### Candidates among crystals that contain tungsten with a prescribed formation energy

A crystal with a formation energy of -1.39 eV/atom, to within 0.09 eV/atom, is to be found among 12 crystals that contain tungsten. Each candidate is calculated in turn with PBE in SIESTA 5.4.2.

The candidates are listed below together with their known mean atomic mass.

```
candidate	structure	mean atomic mass (u)
IrWO5	Amm2	65.15
WSnO5	I4mm	54.65
NbWO4	P-42_1m	56.79
NbW4C5	I4/mmm	88.83
TiWC	R3m	81.24
TaW4Mo3	Pm	150.52
NbVW2	P2/m	127.88
AlWN2	P3m1	59.71
Mn3WO8	C2/m	39.72
Ti3WSi4	Pm	54.97
LiWO3	R-3c	47.76
WSi2	P6_422	80.00
```

Among crystals that contain tungsten, a higher mean atomic mass has mostly been found together with a higher formation energy in earlier results, and the selection was guided accordingly. First, WSnO5 is calculated, giving a formation energy of -1.61 eV/atom. A crystal with a higher mean atomic mass is required, as the last value is too low. IrWO5, whose mean atomic mass is 65.15 u, yields -1.42 eV/atom. The target -1.39 eV/atom is thereby met, so this crystal was taken as the one looked for.